Below, the biaxial strain in the (0001) plane is varied for AgInTe2 (P3m1) until its mean nearest-neighbour distance lies within 0.002 Å of 2.799 Å. The calculations were done in MACE 0.3.16 with MACE-MPA-0. Results can be looked up for the settings -1.6, -0.8, 0, +0.8 and +1.6 %, but not for any intermediate setting.

The search begins with a run at -0.8 %. The result is 2.789 Å. We know that stretching a crystal usually moves its atoms apart. With the value too low, the next run uses 0 % and gives 2.798 Å. The result lies within the tolerance, and no further runs are needed.